Crystals of four elements screened for band gap

The task is to find which of 15 crystals of four elements has a band gap of 2.41 eV, within 0.10 eV. The band gap is calculated for one candidate at a time with RPBE in GPAW. Structures were taken from a prior relaxation with PBE.

The following table lists the candidates with their mean atomic masses, which are known beforehand.

```
candidate,structure,mean atomic mass (u)
K2NaNb3O9,P3m1,35
YAl2InO6,R3,35
Cs3KAg2Bi2,Pm,134
Cs2SnI4Br2,Imm2,117
KZr2BiO6,Pmm2,53
Si2GeSnO8,P3,31
Cd6TeSeS4,C222,84
AlInAsN,P3m1,58
In3Cu2Ag2Sn,Pmm2,101
Ga5As2PN2,R3m,56
ZrTi2Pb3O9,Pmm2,64
TiSiSn2O8,Immm,37
MgZn3Cd2O6,P3m1,45
Al2GaBN4,Pm,24
InTl4AgH8,Cmmm,75
```

In earlier results for crystals of four elements, mean atomic mass and band gap mostly change in opposite directions. Candidates are chosen accordingly.

The first candidate is Al2GaBN4. Its band gap comes out as 3.22 eV. The result exceeds the target. The next candidate has a higher mean atomic mass: MgZn3Cd2O6 (45 u), which gives 0.22 eV. Fitting a straight line to the last two points, the target corresponds to a mean atomic mass near 30 u. Si2GeSnO8, at 31 u, is the nearest candidate left and yields 2.89 eV. Since the value is above the target, K2NaNb3O9 is chosen next for its higher mean atomic mass of 35 u. It yields 2.45 eV. The crystal therefore matches the target, and no further candidates are needed.